**Searching point defects in crystals that contain sodium for a wanted substitution energy**

Among 14 point defects in crystals that contain sodium, we want one whose substitution energy is 1.225 eV, within 0.100 eV. The substitution energy comes from PET-OMAD-S calculations in UPET 0.3.1, one crystal at a time. Earlier calculations give the distance to the site's neighbours of each candidate. The table lists them.

```
candidate	crystal structure	defect	mean distance to neighbours (Å)
NaAu2	cubic Laves	Hf-doped, cell of 24 atoms	3.2242
NaLuS2	R-3m	K-doped, cell of 28 atoms	2.9655
Na2LiSbO4	P-6m2	Zn-doped, −1% biaxial strain in the (0001) plane, cell of 32 atoms	1.9622
NaHO	Pbcm	Li-doped, cell of 24 atoms	2.4259
Na3In2Ag	Fd-3m	Zn-doped, cell of 24 atoms	2.9059
NaLiTa2O6	R3	Pb-doped, cell of 40 atoms	2.5428
NaAlSi	P4/nmm	Sn-doped, cell of 24 atoms	2.6829
NaCuO2	C2/m	Li-doped, cell of 48 atoms	2.2550
NaLiTaNbO6	R3	Pb-doped, cell of 40 atoms	2.5269
NaPd3O4	Pm-3n	Hf-doped, cell of 32 atoms	2.2357
NaIO4	I4_1/a	Li-doped, cell of 24 atoms	2.5560
NaMgAs	P4/nmm	Ge-doped, cell of 24 atoms	2.9482
K4Na4AsPCl2	Pm	Se-doped, cell of 24 atoms	3.2346
Na2CaOF2	P4/mmm	Li-doped, cell of 24 atoms	2.1344
```

This rule holds for point defects in crystals that contain sodium in earlier results: if the distance to the site's neighbours is larger, the substitution energy is mostly higher too. It guides the search.

Candidate 1 is Sn-doped NaAlSi. We get a substitution energy of 0.901 eV. The result is too low. Next comes a crystal with a larger distance to the site's neighbours. We take Zn-doped Na3In2Ag (2.9059 Å) and get 0.207 eV. Zn-doped Na3In2Ag gives a result further from the target. This contradicts the rule of thumb. Other things besides the distance to the site's neighbours matter. We keep searching. Since the result was too low, we chose Hf-doped NaAu2, with a larger distance to the site's neighbours (3.2242 Å). Its result was 1.286 eV. This value is close enough to 1.225 eV. We have found our crystal.